Calculations with PBE, performed in Quantum ESPRESSO, are used to determine the share of K replaced by Na at which K2TaNbO6 (Fm-3m) attains a band gap of 1.873 eV, to within 0.007 eV. The set of settings at which calculations were possible is limited to 0, 25, 50, 75 and 100 %.

The starting point is 75 %, for which the calculation returns 1.909 eV.

The value lies above the target. To establish the direction in which to proceed, a second run is made at 50 %, with the result 1.870 eV.

This lies within the tolerance around the target of 1.873 eV, and the search ends after two runs.